# Target volume per atom for AlAg (WC type): search over biaxial strain in the (0001) plane

The question for AlAg (WC type) is which biaxial strain in the (0001) plane gives a volume per atom of 15.88 Å³ within 0.03 Å³. Runs with LDA in VASP 6.6.1 settle it. We can run the calculation at -1.6, -0.8, 0, +0.8 and +1.6 %, but not at any other setting.

We start at 0 % and obtain 15.75 Å³. So far the result is too low. It is known that stretching a crystal usually gives it more volume. This points to +1.6 % as the next setting, which yields 16.01 Å³. A straight line through the last two runs reaches the target at about +0.80 %. The nearest available setting is +0.8 %, which gives 15.88 Å³. The target is reached at +0.8 %, where the value is 15.88 Å³.